The share of W replaced by Mo giving WS2 (single layer) an electron affinity of 4.06 eV (within 0.02 eV) is sought. Each run uses optB86b-vdW in VASP. Geometry from a prior relaxation with PBE. Runs are available only at 0, 25, 50, 75 and 100 %.

The first calculation, at 100 %, gives 4.43 eV. Result of the first run is above the target. That run already sat at the limit of the range, so the search can only move one way. 50 % gives 4.28 eV. The last step helped but did not reach the target, so 0 % is next. It gives 4.06 eV. That meets the tolerance. No further runs needed.